## Tuning the mean nearest-neighbour distance of AlRe3 (Fm-3m) by share of Re replaced by V

To establish the share of Re replaced by V that gives AlRe3 (Fm-3m) a mean nearest-neighbour distance of 2.6243 Å, within 0.0020 Å, a series of PBE calculations is run in CP2K. Calculations are available only at 0, 33.3, 66.7 and 100 %.

At 66.7 %, the starting point, the calculation gives 2.6298 Å. The value is higher than the target. To establish which way to proceed, a second calculation is performed at 0 %, which yields 2.6647 Å. The result moved the wrong way. A run at 100 %, on the opposite side, gives 2.6248 Å. This satisfies the tolerance. The search therefore ends, having required three runs in total.

The table below summarises every run described above, in the sequence in which it was performed.

```
share replaced (%)  mean nearest-neighbour distance (Å)
66.7                                             2.6298
0                                                2.6647
100                                              2.6248
```